**Finding the biaxial strain in the (10-10) plane at which CuAg7O4 (R-3m) reaches a target volume per atom**

At what biaxial strain in the (10-10) plane is the volume per atom of CuAg7O4 (R-3m) 17.751 Å³, to within 0.009 Å³? We find out with PBE calculations in VASP 6.6.1. Runs are possible only at -2, -1, 0, +1 and +2 %.

We start at 0 % and get 17.808 Å³. The current result is too high. It is known that stretching a crystal usually gives it more volume. This points to -2 %, which gives 17.684 Å³. A straight line through the last two results puts the target at roughly -0.9 %. At -1 %, the nearest setting available, the value is 17.755 Å³. The value falls within the tolerance. No further run is needed.